## Matching a desired lattice thermal conductivity at 300 K across crystals of three elements

Among 13 crystals of three elements, we searched for one with a lattice thermal conductivity at 300 K of 19.82 W/(m K), within 3.00 W/(m K), calculating one candidate at a time with the unnamed plane-wave code at the PBEsol level.

Table entries below give the transverse speed of sound of each candidate as known from earlier calculations.

| candidate | transverse speed of sound (km/s) |
|---|---|
| MgSiO3 (R3c) | 6.11 |
| Ga2InN3 (Imm2) | 3.59 |
| AlGaBi2 (I-42d) | 1.79 |
| Mg2AsN3 (Cmc2_1) | 4.30 |
| Al4GaN5 (I-4) | 5.48 |
| Al5InP6 (P3m1) | 3.82 |
| Y2Si2O7 (C2/m) | 3.84 |
| MgZn5S6 (Pmm2) | 2.83 |
| Ga3In2Sb5 (R3m) | 2.10 |
| Ga2In5Sb7 (R3m) | 1.98 |
| Hg4Te3Se (P-4m2) | 1.32 |
| RbZnF3 (cubic perovskite) | 2.75 |
| MgHfO3 (R3c) | 3.53 |

Since earlier results for crystals of three elements show that a higher transverse speed of sound mostly goes with a higher lattice thermal conductivity at 300 K, the candidates are chosen with this in mind. Calculated first, Ga3In2Sb5 has a lattice thermal conductivity at 300 K of 8.85 W/(m K). The value lies below the target, and the next candidate, MgZn5S6, has a higher transverse speed of sound of 2.83 km/s. It yields 19.63 W/(m K). Since this lies within the tolerance, this crystal is the one that was looked for, and two runs were needed in all.